We look for the share of Ga replaced by In at which GaAlN2 (P3m1) has a lattice parameter a of 3.2048 Å (to within 0.0080 Å), using r2SCAN in VASP 6.6.1. Runs can be performed at 0, 33.3, 66.7 and 100 %, but not at any intermediate setting.

Our first run is at 100 % and gives 3.3088 Å.

A value that is too high at an end setting leaves only one direction open. Moving that way, we try 33.3 % next and find 3.2027 Å.

This is within the tolerance, so the search ends here after two runs.